At which share of As replaced by P does Ga5InSb3As3 (Cm) have a mean nearest-neighbour distance of 2.479 Å, to within 0.003 Å? Calculations with WC in SIESTA 5.4.2 are used to answer this. Runs are possible only at the following settings: 0, 33.3, 66.7 and 100 %.

The search begins at 66.7 %, which gives 2.492 Å. As the value is above the target and the direction is not yet known, a run at 100 % follows. The result is 2.480 Å. That is close enough to 2.479 Å, and the search stops after two runs.